The strain along [010] under uniaxial stress needed for a given uniaxial stress of ZrNb2MoN4 (P2/m)

The question here is at which strain along [010] under uniaxial stress the uniaxial stress of ZrNb2MoN4 (P2/m) reaches 3.02 GPa, within 0.60 GPa. Calculations with PBEsol in VASP 6.6.1 answer it. Since the calculations can only be done at -1.6, -0.8, +0.8 and +1.6 %, the question really comes down to which of these settings gets closest.

A first run at +1.6 % gives 5.94 GPa.

The current result is too high, and more stretching needs more tensile stress. Putting those two together, the next setting to try was +0.8 %. It gave 2.96 GPa.

This is close enough to the target of 3.02 GPa, and the search ends after two runs.